Tuning the density of TiTaV2C4 (P2/c) by biaxial strain in the (100) plane

We run the unnamed code with r2SCAN at several values of the biaxial strain in the (100) plane until the density of TiTaV2C4 (P2/c) lies within 0.02 g/cm³ of 7.90 g/cm³. Runs are possible only at -1.5, -0.75, 0, +0.75 and +1.5 %, and the search therefore stays within this set.

The first run, at 0 %, gives 8.04 g/cm³. So far the value is too high. We know that stretching a crystal usually lowers its density. The next run therefore uses +0.75 % and returns 7.95 g/cm³. A straight line through the last two runs reaches the target at about +1.17 %. The nearest available setting is +1.5 %, and it gives 7.87 g/cm³. The search ends without a match. Settings +0.75 % and +1.5 % sit next to each other and their results enclose 7.90 g/cm³, yet both miss the tolerance. The nearer one is +1.5 % at 7.87 g/cm³. Interpolating linearly between them gives roughly +1.22 %.